Using r2SCAN in VASP 6.6.1, we search for the pressure at which the volume per atom of HfCo2 (cubic Laves) equals 12.88 Å³, give or take 0.03 Å³. Calculations are available only at 0, 3, 6, 9 and 12 GPa, so the answer has to be one of these settings.

The search opens with a run at 0 GPa, which gives 13.04 Å³. With the value too high, the relevant fact is that pressure lowers the volume per atom. Accordingly the next run uses 3 GPa, giving 12.86 Å³. We have thus reached 12.88 Å³ within the tolerance, and the search finishes here.